The density of crystals of space group P6_3/mmc: looking for a match

Here we ask which of 13 crystals of space group P6_3/mmc comes within 0.30 g/cm³ of a density of 22.45 g/cm³. Calculations with r2SCAN+rVV10 in VASP are run for one candidate after another.

For every candidate, the mean atomic mass is known in advance and listed below.

| candidate | mean atomic mass (u) |
|---|---|
| Co | 58.93 |
| MoS2 | 53.36 |
| Ir | 192.22 |
| Cr2GeC | 47.16 |
| LiS | 19.50 |
| NbTe2 | 116.04 |
| NbSe2 | 83.62 |
| SiC | 20.05 |
| MgAgBO3 | 31.83 |
| NaB | 16.90 |
| NbS2 | 52.34 |
| HfS2 | 80.87 |
| LiO | 11.47 |

Among crystals of space group P6_3/mmc, a higher mean atomic mass usually goes with a higher density, according to earlier results. This helps us decide which candidate to try next.

First up is NaB. Its density is 1.89 g/cm³. Too low. The next candidate should have a higher mean atomic mass, so we pick Ir, with 192.22 u, and get 22.39 g/cm³. With that, this crystal meets the target of 22.45 g/cm³, and no further candidates need checking.